Tuning the volume per atom of NiCuPdSn (F-43m) by pressure

Task: find the pressure at which the volume per atom of NiCuPdSn (F-43m) reaches 14.348 Å³, within 0.030 Å³. Calculations with PBE in GPAW answer this. The available settings are 0, 2.5, 5 and 7.5 GPa, and nothing in between can be run.

Run one: 2.5 GPa, giving 14.584 Å³. Current value: too high. It is known that pressure lowers the volume per atom. Accordingly, 7.5 GPa comes next and gives 14.150 Å³.

A straight line through the last two runs reaches the target near 5.2 GPa. The nearest available setting is 5 GPa, which gives 14.357 Å³. That is within the tolerance of the target, so the search ends.